This section finds the biaxial strain in the (0001) plane that gives Al2AsP (R3m) a volume per atom of 22.291 Å³, within 0.050 Å³. All runs used PBEsol as implemented in Quantum ESPRESSO 7.5. Only -1, 0, +1 and +2 % are available as settings for the runs.

The first run, at -1 %, gives 21.315 Å³.

The current result is too low. Because stretching a crystal usually gives it more volume, the search moved to +1 %, which gave 21.943 Å³.

A straight line through the last two runs points to about +2.1 %. The run at +2 %, the nearest setting, gives 22.262 Å³.

This lies within the tolerance, which ends the search after three runs.

Each run from the steps above is given in the table below, in the order performed.

```
strain (%),volume per atom (Å³)
-1,21.315
1,21.943
2,22.262
```